This entry looks for the strain along [100] under uniaxial stress at which AgIrWMo (Pmm2) has a uniaxial stress of 3.66 GPa, within 0.70 GPa. The runs use LDA in VASP 6.6.1. The choice of setting is limited to -1.6, -0.8, +0.8 and +1.6 %.

First run: -3.58 GPa at -0.8 %.

The value so far is too low. It is known that more stretching needs more tensile stress. The next setting is therefore +1.6 %. It gives 6.45 GPa.

By a straight line through the last two results, the target lies at about +0.93 %. +0.8 % is the nearest setting that can be used. It gives 3.34 GPa.

The search ends here, after three runs. The result is within the tolerance.